The pressure required for a chosen lattice parameter c in LaC2 (I4/mmm)

Our task is to locate the pressure that brings the lattice parameter c of LaC2 (I4/mmm) to 6.52 Å, within 0.01 Å, by means of PET-OMAD-S calculations in UPET. Runs may be carried out at 0, 2.5, 5, 7.5 and 10 GPa, and at no other settings.

The first run, at 0 GPa, gives 6.60 Å.

As the value found so far is too high and pressure usually shortens the lattice parameters, the search continues with 5 GPa. The result at this setting is 6.52 Å. The result therefore meets the target within the tolerance. In total, two runs were needed.